Which of 9 crystals of two elements has a band gap of 3.44 eV, within 0.20 eV? Candidates were calculated one at a time with r2SCAN+rVV10 in VASP. The crystal structures had been relaxed with HSE06+D3 beforehand.

The table below lists the known mean atomic mass of each candidate.

```
candidate       mean atomic mass (u)
CO2 (R-3c)                        15
WS2 (P6_3/mmc)                    83
Se2C (rutile)                     57
CS2 (Pnma)                        25
Se2C (Pa-3)                       57
CF4 (C2/c)                        18
Se2C (Cmce)                       57
GaS (P6_3/mmc)                    51
Sb2Te3 (R-3m)                    125
```

Among crystals of two elements, earlier results had shown that the band gap was mostly smaller where the mean atomic mass was higher. The candidates were picked with this in mind. First, WS2 was calculated: 1.21 eV. This was too low, so a crystal with a lower mean atomic mass came next: Se2C (rutile), whose mean atomic mass was 57 u. It gave 2.66 eV. From the last two results, a linear estimate placed the target near a mean atomic mass of 43 u. The candidate closest to this, GaS with 51 u, gave 2.04 eV. With GaS, the result moved away from the target despite its mean atomic mass. The rule of thumb did not hold here, and the search went on. Being too low, the result pointed to a lower mean atomic mass. CS2 (25 u) was calculated next and gave 3.45 eV. This one fell within the tolerance and was taken as the result of the search for 3.44 eV.